## Screening crystals that contain arsenic by minimum direct gap

The search covers 16 crystals that contain arsenic and seeks a minimum direct gap of 1.5 eV, within 0.1 eV. Each step is one PBE+D3(BJ) calculation in the unnamed plane-wave code.

The formation energy of each candidate is known from earlier calculations and listed below.

```
candidate     structure  formation energy (eV/atom)
As4S3O3              C2                      -0.621
LiAsF4             C2/m                      -2.199
SbAsTe2Se           R3m                      -0.122
Hg3AsSe3SI       P6_3mc                      -0.235
TaAsBr8            P2/m                      -0.849
Sb2AsI2Cl        Pmc2_1                      -0.416
LuTlAsCl            R3m                      -1.165
Al2SbAs            P3m1                      -0.206
SrPbAsI            Pmm2                      -0.697
AsPS3            P2_1/c                      -0.228
Sb3AsTe2Se3S         Cm                      -0.141
SrPbAsBr           Pmm2                      -0.824
AsCl5            P2_1/c                      -0.549
CaAsTe3             R-3                      -0.513
AlB3AsN3           Pmm2                      -0.334
LiAsO2             P3m1                      -1.407
```

Guide: among crystals that contain arsenic, earlier results link a higher formation energy with a smaller minimum direct gap in most cases.

1. LuTlAsCl is calculated first and gives 2.3 eV.
2. Too high, so next a crystal with a higher formation energy: As4S3O3, at -0.621 eV/atom. It gives 2.3 eV.
3. The value exceeds the target, so the choice moves to a higher formation energy. SbAsTe2Se (-0.122 eV/atom) gives 0.3 eV.
4. A straight line through the last two results puts the target at a formation energy of about -0.421 eV/atom. Of those left, Sb2AsI2Cl (-0.416 eV/atom) is nearest and gives 0.7 eV.
5. Too low, so next a crystal with a lower formation energy: AsCl5, at -0.549 eV/atom. It gives 1.5 eV.

This is the crystal sought, and the search stops here after five runs.